Among 10 crystals of four elements, we look for one with an effective electron mass of 0.238 mₑ, within 0.020 mₑ, calculating the effective electron mass with GLLB-SC in GPAW for one candidate at a time. The geometries used throughout were relaxed beforehand with PBE, a different method from the one used for the properties.

We start from the band gap values of the candidates, which earlier calculations have already provided.

```json
[
  {"candidate": "Sc2AlGaO6 (Cm)", "band gap (eV)": 6.5},
  {"candidate": "Li2TaAsO6 (R3)", "band gap (eV)": 4.8},
  {"candidate": "NaLi3C2O6 (C2/m)", "band gap (eV)": 8.2},
  {"candidate": "CsGeI2Br (Pmmm)", "band gap (eV)": 2.7},
  {"candidate": "SiGe2PbS5 (Cm)", "band gap (eV)": 1.4},
  {"candidate": "Mg4Te2SeS (Imm2)", "band gap (eV)": 2.6},
  {"candidate": "AlInCu2Se4 (P-3m1)", "band gap (eV)": 1.5},
  {"candidate": "Zn3Be2Te3S2 (Cm)", "band gap (eV)": 1.0},
  {"candidate": "Ge3SnTe2Se2 (Pm)", "band gap (eV)": 0.6},
  {"candidate": "Ag6BiSbSe6 (R3)", "band gap (eV)": 1.5}
]
```

For crystals of four elements, earlier results indicate that the effective electron mass is mostly larger where the band gap is larger. We rely on this when choosing candidates. The first candidate is Ag6BiSbSe6, with an effective electron mass of 0.420 mₑ. To bring the result down, we pick a crystal with a smaller band gap, namely Ge3SnTe2Se2 (0.6 eV), and obtain 0.228 mₑ. This is close enough to 0.238 mₑ to satisfy the tolerance, and we take this crystal as the result.